The task in this entry is to find, among 12 crystals of three elements, one whose band gap is 9.302 eV within 0.300 eV. Each candidate is calculated separately with LC-ωPBE in VASP 6.6.1. The structures used here had been relaxed beforehand with HSE06, not with the method of the calculations themselves. Each candidate's mean atomic mass is given below. These values are known before the search starts.

| candidate | mean atomic mass (u) |
|---|---|
| SnPb5Se6 (C2/m) | 135.71 |
| Ca2GeO4 (I4/mmm) | 30.97 |
| ZnSiO3 (R3c) | 28.29 |
| Sr3NiO4 (Pm-3m) | 48.19 |
| SnPb5Te6 (C2/m) | 160.03 |
| Sr3CaO4 (Pm-3m) | 45.87 |
| BaSr3O4 (Pm-3m) | 58.02 |
| HgPb4Te5 (C2/m) | 166.74 |
| MgGeSb2 (I-42d) | 85.11 |
| MgSiO3 (Cmcm) | 20.08 |
| SnPb5S6 (C2/m) | 112.26 |
| ZnGeO3 (R3c) | 37.20 |

The choice is guided by a trend seen earlier for crystals of three elements. Where the mean atomic mass is higher, the band gap is mostly smaller.

Beginning with HgPb4Te5, I get 4.606 eV. To bring the value up I take MgGeSb2, whose mean atomic mass of 85.11 u is lower. It yields 5.056 eV. Too low. I therefore pick MgSiO3, whose mean atomic mass is lower at 20.08 u, and obtain 13.173 eV. On a straight line through the last two results the target lies at a mean atomic mass of about 51.09 u, so I go to Sr3NiO4, which comes nearest among the rest at 48.19 u. It yields 7.403 eV. A straight line through the last two results puts the target at a mean atomic mass of about 38.94 u. Of the candidates left, ZnGeO3 comes nearest with 37.20 u, and it gives 9.348 eV. So this is the crystal the search was meant to find.